## Finding the pressure that gives MgO (rock salt) a chosen density

What pressure brings the density of MgO (rock salt) to 3.752 g/cm³? We accept anything within 0.009 g/cm³ and find it with r2SCAN calculations in VASP. Keep in mind that runs are possible only at 0, 3, 6 and 9 GPa, and at no other setting.

A first run at 3 GPa gives 3.687 g/cm³. The value so far is too low. We know that pressure raises the density, so the next setting should be on the side this points to. That is 9 GPa, and it gives 3.803 g/cm³. Putting a straight line through the last two results puts the target at roughly 6.4 GPa. The closest setting is 6 GPa, and there we get 3.747 g/cm³. That is within the tolerance of the target, so the search ends here.